## Searching crystals that contain calcium for a wanted effective electron mass

The search covers 11 crystals that contain calcium. Target: an effective electron mass of 0.9 mₑ, within 0.1 mₑ. Each run is one r2SCAN calculation in Quantum ESPRESSO 7.5 for one candidate. These calculations start from structures relaxed with PBEsol.

Each candidate's band gap has been calculated before. The values are listed below.

| candidate | structure | band gap (eV) |
|---|---|---|
| Ba2CaTi3O9 | Cmm2 | 2.5 |
| CaZn2Cd3S6 | P3m1 | 1.9 |
| CsCaF3 | cubic perovskite | 8.1 |
| CaCd2P2 | P-3m1 | 1.3 |
| CaHfSO2 | P4/mmm | 2.5 |
| CaS | rock salt | 2.8 |
| SrCaTi2O6 | P4mm | 2.4 |
| CaO2 | I4/mmm | 3.5 |
| Ca3PF3 | Pm-3m | 2.7 |
| NaCaP | P-62m | 1.7 |
| CaTiO3 | R3m | 2.9 |

We use a trend from earlier results. In crystals that contain calcium, the effective electron mass is mostly larger when the band gap is larger.

1. First candidate: SrCaTi2O6. Result: 0.6 mₑ.
2. Too low. We move to a larger band gap and pick CaO2, whose band gap is 3.5 eV. This gives 1.4 mₑ.
3. A straight line through the last two results puts the target at a band gap of about 2.8 eV. Of the remaining candidates, CaS comes nearest (2.8 eV). It gives 0.4 mₑ.
4. A straight line through the last two results reaches the target at a band gap near 3.1 eV. The closest candidate still left is CaTiO3 (2.9 eV), which gives 0.9 mₑ.

That matches the target. The search stops here.